Wanted is the biaxial strain in the (001) plane at which the density of FeNiPdPt (P4/mmm) comes to 13.13 g/cm³, give or take 0.02 g/cm³. The answer comes from calculations with PBEsol in VASP. Runs are possible only at -2.4, -1.2, 0, +1.2 and +2.4 %.

The first run is at 0 % and gives 13.24 g/cm³.

So far the value is too high. It is known that stretching a crystal usually lowers its density. This points to +1.2 % as the next setting. The result is 13.13 g/cm³.

This lies within the tolerance. The search ends after two runs.